For Tl2SnCl6 (Fm-3m) we set out to find the biaxial strain in the (110) plane at which its density reaches 4.57 g/cm³, within 0.01 g/cm³, by calculation with PBE in the unnamed code. The set of settings we were able to run comprises -0.8, 0, +0.8 and +1.6 % and nothing else.

The search opened with a run at 0 %, which gave 4.53 g/cm³.

Since stretching a crystal usually lowers its density, and the value found so far was too low, the search shifted to -0.8 %, where the result was 4.57 g/cm³.

This lies within the tolerance, so the search ended here after two runs.